Setting the pressure for a target volume per atom in TaC (rock salt)

Which pressure brings the volume per atom of TaC (rock salt) to 10.78 Å³, give or take 0.02 Å³? Runs with PBEsol in the unnamed code settle it. The available runs cover 0, 5, 10 and 15 GPa and nothing in between.

The first run, at 0 GPa, gives 10.94 Å³.

It is known that pressure lowers the volume per atom. With the current value too high, the search moves to 5 GPa and obtains 10.79 Å³.

This lies close enough to the target to end the search.